We search 8 crystals that contain tellurium for a band gap of 0.795 eV, within 0.030 eV. Each candidate is calculated in turn with revPBE in PySCF 2.15.1. These calculations start from structures relaxed beforehand with rev-vdW-DF2. The mean atomic mass of each candidate is already known. The table lists it.

| candidate | structure | mean atomic mass (u) |
|---|---|---|
| W2Te3Se | P3m1 | 138.24 |
| MnTe2 | Pa-3 | 103.38 |
| MnTe2 | P6_3/mmc | 103.38 |
| Mo2Te3Se | P3m1 | 108.95 |
| WTe2 | P6_3/mmc | 146.35 |
| Ge2SnPbTe5 | P3m1 | 123.24 |
| Re2Te3Se | P3m1 | 139.03 |
| Sn2BiSb3Te8 | Cm | 130.89 |

The choice follows a trend seen in earlier results for crystals that contain tellurium. Those with a higher mean atomic mass mostly have a larger band gap.

The first candidate is Sn2BiSb3Te8. Its band gap comes out at 0.160 eV. The value falls short of the target. A higher mean atomic mass is called for. WTe2 has 146.35 u and gives 0.780 eV. This crystal meets the target of 0.795 eV. No more candidates need testing.